## Locating a crystal with a given ionisation energy among films that contain tin

Among 9 films that contain tin, which one has an ionisation energy of 5.803 eV, to within 0.200 eV? Each candidate is calculated in turn with PBEsol, using SIESTA.

From previous calculations we already know the mean nearest-neighbour distance of each candidate. These values are collected in the following table.

| candidate | crystal structure | film | mean nearest-neighbour distance (Å) |
|---|---|---|---|
| KSnAs(10-10) | – | 7 Å, As at the surface | 2.859 |
| CdSnTeSe(11-20) | R3m | 6.4 Å | 2.753 |
| SnPbSe2(100) | P4/nmm | 4.3 Å | 2.816 |
| Rb2SnCl6(111) | Fm-3m | 17.5 Å | 2.704 |
| SiSnSO3(010) | – | 9 Å, S at the surface | 1.846 |
| GeSnO4(100) | – | 10 Å, O at the surface | 1.925 |
| SnO2(001) | rutile | 6.4 Å | 2.017 |
| K2Sn2SbAs(10-10) | – | 7 Å, Sb at the surface | 2.925 |
| SiSnSeO3(010) | – | 9 Å, Se at the surface | 1.897 |

Previous work on films that contain tin shows that a larger mean nearest-neighbour distance mostly comes with a lower ionisation energy, which gives us a sensible order in which to try the candidates.

1. Our first candidate, KSnAs(10-10), gives 2.994 eV.
2. To bring the value up, we pick a crystal with a smaller mean nearest-neighbour distance: SnO2(001), at 2.017 Å. This gives 6.840 eV.
3. The result is above the target, so we move to a crystal with a larger mean nearest-neighbour distance. We choose CdSnTeSe(11-20) (2.753 Å), which gives 4.889 eV.
4. The value lies below the target, and the next choice is therefore Rb2SnCl6(111), with a smaller mean nearest-neighbour distance of 2.704 Å. Its result is 6.782 eV.

Over four runs, no crystal matched. Taking the results and the search rule together, the mean nearest-neighbour distance of the crystal sought ought to lie between 2.704 Å and 2.753 Å. No candidate left untried has a value in that range, so the search ends here. The best result was 4.889 eV, for CdSnTeSe(11-20).